## Screening point defects in crystals that contain tungsten for a target defect formation energy

This search goes through 9 point defects in crystals that contain tungsten to find one with a defect formation energy of -2.55 eV within 0.20 eV. The calculations use PBEsol in VASP, one crystal at a time.

Earlier calculations provide the maximum shift of a host atom for every candidate, as summarised below.

```
candidate  crystal structure                                                           defect  max. shift of a host atom (Å)
W2MoN3                  Amm2                 Mo-on-W antisite (site 2 of 2), cell of 30 atoms                           0.03
TiNbW2Si4               Pmm2  Ti-on-W antisite (next to 4 Nb, 6 Si and 2 W), cell of 32 atoms                           0.05
IrWO4                   Cmmm                               Ir-on-W antisite, cell of 24 atoms                           0.09
W2Mo3N5                P-6m2                       N vacancy (next to 6 Mo), cell of 39 atoms                           0.10
Ta3WN4                 P-6m2                               Ta-on-W antisite, cell of 32 atoms                           0.01
WMo3Si8                 C2/m                       Si vacancy (site 4 of 4), cell of 35 atoms                           0.10
Al5NiW2               P4/mmm        Al vacancy (next to 6 Al, 2 Ni and 4 W), cell of 31 atoms                           0.14
TaWMoN3               Pmn2_1                                     Mo vacancy, cell of 23 atoms                           0.08
W3MoSi7Ge                 Cm                        W vacancy (site 1 of 3), cell of 35 atoms                           0.13
```

Among point defects in crystals that contain tungsten, a larger maximum shift of a host atom has mostly gone together with a higher defect formation energy in earlier results. The search uses this as a guide.

1. For the Al vacancy in Al5NiW2, the first crystal calculated, the result is 2.89 eV.
2. Since the value is too high, the next candidate is the Mo-on-W antisite in W2MoN3, with a smaller maximum shift of a host atom of 0.03 Å. Its result is -0.54 eV.
3. That is above the target, so we choose the Ta-on-W antisite in Ta3WN4, whose maximum shift of a host atom of 0.01 Å is smaller. It gives -2.56 eV.

The search is complete after three runs, with this crystal as the result.